Finding the biaxial strain in the (110) plane that gives Si (diamond) a chosen mean nearest-neighbour distance

At what biaxial strain in the (110) plane does the mean nearest-neighbour distance of Si (diamond) come to 2.3581 Å, within 0.0007 Å? Calculations with rSCAN in VASP 6.6.1 answer this. The available settings are limited to 0, +0.75, +1.5 and +2.25 %.

We start at 0 % and get 2.3533 Å.

Our current value is too low, and stretching a crystal usually moves its atoms apart. The search therefore moves to +0.75 %, which gives 2.3581 Å. The result is close enough to the target, so we are done after two runs.